# The Debye temperature across crystals of space group R-3m and how to locate a target value

Using SevenNet with SevenNet-l3i5, we calculate the Debye temperature of one candidate at a time until one of the 9 crystals of space group R-3m comes within 10.00 K of 511.54 K. From earlier calculations we already know the mean nearest-neighbour distance of every candidate. These values are collected in the following table.

| candidate | mean nearest-neighbour distance (Å) |
|---|---|
| Hf2Ti6C5 | 2.144 |
| FeCoSi4 | 2.315 |
| Mg2ScGa3O8 | 2.015 |
| TaCrC2 | 2.117 |
| Y4ZrHf3O14 | 2.133 |
| RbBiF4 | 2.419 |
| CoNiW2Si2 | 2.390 |
| Mg2GaIn3O8 | 2.068 |
| AlGa4N5 | 2.108 |

Among crystals of space group R-3m, a larger mean nearest-neighbour distance has mostly gone with a lower Debye temperature in earlier results. This tells us where to look first.

1. The first candidate is Hf2Ti6C5, and its Debye temperature comes out as 489.88 K.
2. That is too low, so we turn to a crystal with a smaller mean nearest-neighbour distance: TaCrC2, with 2.117 Å. It gives 543.38 K.
3. A linear estimate from the last two results points to a mean nearest-neighbour distance near 2.133 Å. The closest remaining candidate is Y4ZrHf3O14 (2.133 Å), which gives 508.31 K.

That is within the tolerance, so this crystal is the one we wanted.